This section determines the biaxial strain in the (10-10) plane at which Ag (hcp) attains a density of 10.005 g/cm³, within 0.020 g/cm³, using optB88-vdW calculations carried out in SIESTA. Calculations are available at -1.2, 0, +1.2 and +2.4 % and at no other settings.

A first calculation is made at 0 % and returns 10.198 g/cm³. So far the result is too high. It is known that stretching a crystal usually lowers its density, and this points the search toward +1.2 %. The value there is 10.092 g/cm³. A linear estimate from the last two results puts the target near +2.2 %. The closest setting that can be used is +2.4 %, where the result is 9.997 g/cm³. That is close enough to the target of 10.005 g/cm³, so no further run is needed.